The task is to find the share of Ti replaced by Hf at which TiO2 (rutile) has a lattice parameter a of 4.7069 Å, to within 0.0100 Å. The calculations use PBE0 in the unnamed plane-wave code. Keep in mind that runs are possible only at 0, 25, 50, 75 and 100 %.

The first run, at 25 %, gives 4.6444 Å. The value is below the target, but one run does not show the direction. So we try 50 %, which gives 4.7136 Å. Since this lies within the tolerance, we stop here. To hit 4.7069 Å exactly, interpolation between the runs suggests about 47.6 %.